Search over biaxial strain in the (0001) plane for a target volume per atom in ScTlS2 (P6_3/mmc)

To find the biaxial strain in the (0001) plane at which the volume per atom of ScTlS2 (P6_3/mmc) comes to 22.07 Å³ within 0.04 Å³, we ran LDA calculations in CP2K. Calculations could be set up at -1, 0, +1 and +2 % and at no other settings.

The first run, at 0 %, gave 21.50 Å³. Because stretching a crystal usually gives it more volume and the last result was too low, the next setting followed directly: +2 %. Its run gave 22.08 Å³. With that, the target was met and the search was closed. Interpolated between the runs, exactly 22.07 Å³ would be reached at about +1.97 %.